The aim is to identify which of 10 crystals of space group Cm that contain selenium has a band gap of 0.27 eV, to within 0.03 eV. The band gap is calculated with HSE06@PBE in GPAW 26.7.0, one candidate at a time. Structural relaxation had been carried out beforehand with PBE+D3(BJ), and the resulting structures were used without further change. Each candidate is listed below together with its mean atomic mass, which is already known.

\begin{tabular}{lr}
\hline
candidate & mean atomic mass (u) \\
\hline
Bi3SbTe3Se3 & 136.8 \\
W2Mo2Se7S & 95.4 \\
Bi2Sb2Te5Se & 137.8 \\
Hf4PtSe2S8 & 88.2 \\
In2TeSe & 109.1 \\
In6Te2SeS3 & 93.3 \\
W3SeS5 & 87.9 \\
AlGa2In3Se4S2 & 74.2 \\
W4SeS7 & 86.6 \\
Ga2In2TeSe3 & 91.7 \\
\hline
\end{tabular}

As earlier results for crystals of space group Cm that contain selenium show, those with a higher mean atomic mass mostly have a smaller band gap, and this relationship informs the order in which candidates are examined.

1. The calculation for AlGa2In3Se4S2, taken first, gives 1.53 eV.
2. The result is above the target, which points to a crystal with a higher mean atomic mass. For Bi2Sb2Te5Se, with a mean atomic mass of 137.8 u, the value obtained is 0.27 eV.

This crystal is therefore the one that was sought, and the search ends after two runs.